# Tuning the Fermi velocity of Ag (fcc) through the pressure

Aim: find the pressure at which Ag (fcc) has a Fermi velocity of 14.027 ×10⁵ m/s, within 0.020 ×10⁵ m/s, using LDA in Elk. The structures were relaxed beforehand with PBE, a different method. The only available settings are 0, 2.5, 5 and 7.5 GPa.

At 0 GPa, the first run gives 13.835 ×10⁵ m/s. The opening run took the outermost setting and fell short of the target. This leaves a single direction open. Moving to 2.5 GPa gives 13.962 ×10⁵ m/s. Moving further in the same direction, to 7.5 GPa, gives 14.168 ×10⁵ m/s. From the last two runs, a straight line points to about 4.1 GPa. Running at the nearest setting, 5 GPa, gives 14.072 ×10⁵ m/s. Between the neighbouring settings 2.5 GPa and 5 GPa the result crosses the target 14.027 ×10⁵ m/s, yet both miss the tolerance. 5 GPa is the closest, at 14.072 ×10⁵ m/s, and a straight line between the two results meets the target at roughly 4.0 GPa.